In this exercise, the band gap of 13 films that contain scandium is calculated one candidate at a time, using r2SCAN in VASP 6.6.1, until one comes within 0.200 eV of 4.063 eV. Earlier calculations have already provided the mean nearest-neighbour distance for all the candidates, which are listed here.

```
candidate        crystal structure    film  mean nearest-neighbour distance (Å)
YSc5N6(010)                   Cmmm  20.4 Å                               2.2310
MgSc2Ga2(100)               P4/mbm   7.2 Å                               2.7655
Sc2AlN3(001)                  C2/m  17.7 Å                               2.0850
ScZn(110)                CsCl type   9.3 Å                               2.8634
Sc2AlIn3N6(010)               C2/m   9.6 Å                               2.1261
ScAg(110)                CsCl type   7.2 Å                               2.8848
SrScSi4(100)                 I-4m2   6.3 Å                               2.5288
ScAsO4(110)               I4_1/amd   9.5 Å                               1.7680
YScO3(010)                  P2_1/m   3.7 Å                               2.0542
Sc4InN5(010)                  Immm   6.8 Å                               2.2212
Sc3CoC4(100)                  Immm   3.4 Å                               1.7733
Sc2GeTe4(100)                I-4m2   5.9 Å                               2.7769
ScAlN2(11-20)                  R3m   6.6 Å                               1.8939
```

To guide the choice, we rely on earlier results for films that contain scandium: where the mean nearest-neighbour distance is larger, the band gap is mostly smaller.

The search begins with ScAg(110), for which the result is 0.000 eV.

This is too low, so the next candidate should have a smaller mean nearest-neighbour distance: ScAsO4(110), with 1.7680 Å. It gives 4.072 eV.

This crystal meets the requirement, so no further candidates need to be checked.